The aim of this numerical experiment is to find, among 12 films that contain platinum, one whose density of states near the Fermi level is 0.63 states/eV per atom within 0.03 states/eV per atom. The density of states near the Fermi level is calculated with PBE in Quantum ESPRESSO 7.5, one candidate at a time. Values of the mean nearest-neighbour distance from earlier calculations are available for all candidates and are listed below.

```
candidate        crystal structure                    film  mean nearest-neighbour distance (Å)
La2AlPtSi2(100)               Imm2                   4.3 Å                                2.647
Pt3Ge2(100)                   Cmcm                   5.3 Å                                2.527
PdPt3(111)              Cu3Au type                  11.4 Å                                2.784
PdPtSi(110)           half-Heusler                  10.1 Å                                2.446
TaPtWSi2Ge(100)                  –  8 Å, Pt at the surface                                2.638
PtRu2(010)                    Immm                   9.6 Å                                2.633
NiPtGe2(010)                Pmc2_1                   6.1 Å                                2.418
PdPtSiGe(100)               Pmn2_1                   5.4 Å                                2.433
PtMo(100)                     Pmma                   9.0 Å                                2.673
PdPtSbI(11-20)                P3m1                   4.2 Å                                2.670
PtRhPb4(110)                  Cmme                   7.6 Å                                2.835
FePt2Mo(100)                     –  9 Å, Fe at the surface                                2.663
```

In earlier results for films that contain platinum, those with a larger mean nearest-neighbour distance have mostly shown a higher density of states near the Fermi level too, and the selection of candidates relies on this. For PdPt3(111), with which the search opens, the result is 2.00 states/eV per atom. This is too high, so the next candidate should have a smaller mean nearest-neighbour distance. We choose NiPtGe2(010), whose mean nearest-neighbour distance is 2.418 Å, and obtain 0.63 states/eV per atom. With this value inside the tolerance, the crystal sought has been found, and the search ends after two runs.